Task: among 12 crystals that contain gallium, find one with a mean nearest-neighbour distance of 2.5897 Å, within 0.0300 Å. Method: PET-MAD-S 1.6. Program: UPET. One candidate per run.

The table gives the known mean atomic mass of each candidate.

```
candidate            mean atomic mass (u)
GaInAsP (R3m)                       72.61
AlGaRh2 (R-3m)                      75.63
KZn2Ga (F-43m)                      59.90
YAl4Ga3N8 (Pm)                      32.38
Ga2InSbP2 (Imm2)                    73.00
Al3GaIn2N6 (Cm)                     38.70
Ga2In3P5 (I-4m2)                    63.88
GaIn2AsP2 (P-3m1)                   72.71
Ga6In2BiAs6P (Imm2)                 83.59
GaIn3As4 (R3m)                      89.23
AlGa2SbN2 (I-4m2)                   52.70
Ga3InAs4 (Cm)                       77.96
```

The choice uses a trend seen before in crystals that contain gallium. Crystals of this kind with a higher mean atomic mass mostly have a larger mean nearest-neighbour distance.

First candidate: AlGa2SbN2. Its mean nearest-neighbour distance comes out at 2.1102 Å. This is too low. The next choice is Ga3InAs4, whose mean atomic mass is higher, at 77.96 u. It gives 2.4775 Å. A straight line through the last two results puts the target at a mean atomic mass of about 85.68 u. Of the candidates left, Ga6In2BiAs6P comes nearest with 83.59 u, and it gives 2.4788 Å. The last result is too low, so the search moves to a higher mean atomic mass. GaIn3As4 (89.23 u) gives 2.5690 Å. It matches 2.5897 Å within the tolerance. The search ends with this crystal.